This study addressed the pressure required for a lattice parameter c of 5.78 Å in CSO (R3m), within 0.01 Å. The lattice parameter c was calculated with HSE06+D3 using VASP 6.6.1. Only the settings 0, 0.5, 1 and 2 GPa were available for the calculations.

The starting point was 2 GPa, with a result of 5.66 Å. The next step followed from the fact that pressure usually shortens the lattice parameters. Given that the value so far was too low, 1 GPa was evaluated and produced 5.74 Å. A straight line through the last two runs reached the target at about 0.50 GPa. The nearest available setting, 0.5 GPa, gave 5.80 Å. The results for 0.5 GPa and 1 GPa, adjacent among the available settings, enclosed the target of 5.78 Å, but both missed the tolerance. With 5.80 Å, 0.5 GPa was the closer of the two. A linear estimate between them located the target near 0.67 GPa.